The question is which biaxial strain in the (001) plane brings the maximum zone-centre phonon frequency without LO shift of Ga3InAs4 (Amm2) to 253.68 cm⁻¹, within 1.00 cm⁻¹. Each run uses r2SCAN in GPAW 26.7.0. Runs can be made at 0, +1.5, +3 and +4.5 % and at no other settings.

Starting at 0 % gives 260.81 cm⁻¹.

The first run used the extreme setting and gave a value that is too high, so only settings on one side remain. The next is +3 %, which gives 247.60 cm⁻¹.

On a straight line through the last two points, the target lies at about +1.6 %. A run at the nearest setting, +1.5 %, gives 254.26 cm⁻¹.

That meets the target of 253.68 cm⁻¹ within tolerance. The search stops here, after three runs.